**Biaxial strain in the (0001) plane required for a given mean nearest-neighbour distance of Ga4Se3S (P3m1)**

This section determines, by PET-OMat-S+D3(BJ) calculations in UPET, the biaxial strain in the (0001) plane that brings the mean nearest-neighbour distance of Ga4Se3S (P3m1) to 2.4557 Å within 0.0020 Å. Runs can be performed at -2, -1, 0, +1 and +2 %, and at no other setting.

At 0 % the calculation yields 2.4400 Å.

The setting +1 % is chosen next, since the value so far is too low and stretching a crystal usually moves its atoms apart. The calculation at +1 % gives 2.4479 Å.

A straight line through the two most recent runs puts the target at roughly +2.0 %. The next run uses +2 %, the closest possible setting, and yields 2.4559 Å.

The deviation from 2.4557 Å is within the tolerance. The search is complete after three runs.

All runs described above are listed below in the order in which they were made.

| strain (%) | mean nearest-neighbour distance (Å) |
|---|---|
| 0 | 2.4400 |
| 1 | 2.4479 |
| 2 | 2.4559 |